Which of 13 crystals of the NiAs type has a transverse speed of sound of 3.13 km/s, within 0.07 km/s? We calculate the transverse speed of sound for one candidate at a time with PBEsol in VASP. Candidates and their known mean atomic mass:

```
candidate  mean atomic mass (u)
SiSn                       73.4
VN                         32.5
LaI                       132.9
ZnTe                       96.5
LiBr                       43.4
CoTe                       93.3
CuSn                       91.1
NiSe                       68.8
InSn                      116.8
PtSn                      156.9
CoSb                       90.3
PtBi                      202.0
CdSe                       95.7
```

In earlier results for crystals of the NiAs type, the mean atomic mass and the transverse speed of sound mostly move in opposite directions. A higher mean atomic mass points to a lower transverse speed of sound. This guides the search.

We start with NiSe. It gives 2.00 km/s.

The result is below the target. Next is VN, whose mean atomic mass is lower, at 32.5 u. It gives 6.14 km/s.

The result is above the target. Next is LiBr, whose mean atomic mass is higher, at 43.4 u. It gives 2.19 km/s.

No crystal was found. The mean atomic mass of the wanted crystal is expected to lie between 32.5 u and 43.4 u, given the results and the rule that guided the search. None of the remaining candidates falls there. The nearest value came from LiBr: 2.19 km/s. The search used three runs in total.